## Matching a target density within crystals of space group P3m1

Among 11 crystals of space group P3m1, I want one whose density is 5.5 g/cm³, within 0.1 g/cm³. I run LDA in Quantum ESPRESSO, one candidate after another. The mean atomic mass is known in advance for all candidates:

| candidate | mean atomic mass (u) |
|---|---|
| TiSi2C3 | 23.34 |
| GaBSbP | 58.32 |
| BaBeSe2 | 76.07 |
| MgZnHgTe3 | 112.18 |
| B2SbN | 39.35 |
| ZrSi2C3 | 30.57 |
| CaHfS3 | 62.95 |
| Zn2BeTeSe2 | 70.89 |
| HfSi2C3 | 45.12 |
| Zn3CdTe2SeS | 84.35 |
| CuAgIrRu | 116.18 |

For crystals of space group P3m1, I know from earlier results that the density is mostly higher when the mean atomic mass is higher. I pick candidates accordingly.

1. I start with Zn3CdTe2SeS. Its density comes out at 5.7 g/cm³.
2. The result is above the target, so the next pick has a lower mean atomic mass. That is Zn2BeTeSe2, with 70.89 u, and it gives 5.5 g/cm³.

So this is the one, and I stop here.